Which of 17 lutetium-doped crystals that contain oxygen has a change in volume per atom of 0.921 %, within 0.200 %? Candidates are run in turn with PBEsol in the unnamed plane-wave code. The distance to the site's neighbours of each candidate is known from earlier calculations and is listed below.

```
candidate  crystal structure                      defect  mean distance to neighbours (Å)
ZrSiO4              I4_1/amd  Lu-doped, cell of 48 atoms                           2.2736
Ba3MoO6                 C2/m  Lu-doped, cell of 40 atoms                           2.2288
ZrSO                  P4/nmm  Lu-doped, cell of 24 atoms                           2.2420
Ce2YO3                 P-3m1  Lu-doped, cell of 24 atoms                           2.2818
SrSc2O4                 Cmcm  Lu-doped, cell of 42 atoms                           2.2095
Sr3V2O8                 R-3m  Lu-doped, cell of 26 atoms                           2.6176
MgO2                    Pa-3  Lu-doped, cell of 48 atoms                           2.1964
SrTiO3                I4/mcm  Lu-doped, cell of 40 atoms                           2.6533
Ca3NbO4                Pm-3m  Lu-doped, cell of 32 atoms                           2.2511
YTaO4                   C2/c  Lu-doped, cell of 24 atoms                           2.3200
HfNb3O6                  R-3  Lu-doped, cell of 40 atoms                           2.1769
LaY3O6                  P3m1  Lu-doped, cell of 40 atoms                           2.1691
La2O3                   Ia-3  Lu-doped, cell of 40 atoms                           2.2734
Y2O3                    C2/m  Lu-doped, cell of 30 atoms                           2.3272
VO2                 P4_2/mnm  Lu-doped, cell of 24 atoms                           2.1445
SrSiO3      cubic perovskite  Lu-doped, cell of 40 atoms                           2.5234
TiO2                I4_1/amd  Lu-doped, cell of 30 atoms                           2.1384
```

In earlier results for lutetium-doped crystals that contain oxygen, distances to the site's neighbours and changes in volume per atom mostly moved in opposite directions: a larger distance to the site's neighbours, a smaller change in volume per atom. This trend guides the selection here.

The search begins with Lu-doped VO2, for which the result is 4.632 %.

This is too high, so a crystal with a larger distance to the site's neighbours is next: Lu-doped Y2O3, with 2.3272 Å. It gives -0.515 %.

A straight line through the two latest points meets the target near a distance to the site's neighbours of 2.2762 Å, so Lu-doped ZrSiO4 (2.2736 Å) is chosen. Result: 1.039 %.

The value agrees with 0.921 % within tolerance, which identifies this crystal as the one being searched for.